At which strain along [100] under uniaxial stress does the band gap of Si3Ge2SnN8 (C2/m) come to 0.94 eV, within 0.01 eV? We determine this with PBEsol in VASP 6.6.1. Only the settings 0, +1.2, +2.4 and +3.6 % are open to calculation.

At 0 %, the first run yields 1.23 eV. A first result above the target at the outermost setting leaves only one direction open. The search therefore turns to +2.4 % and finds 1.03 eV.

Drawing a straight line through the last two results, we expect the target at about +3.5 %. The nearest setting, +3.6 %, yields 0.94 eV. This is close enough to the target of 0.94 eV, which ends the search after three runs.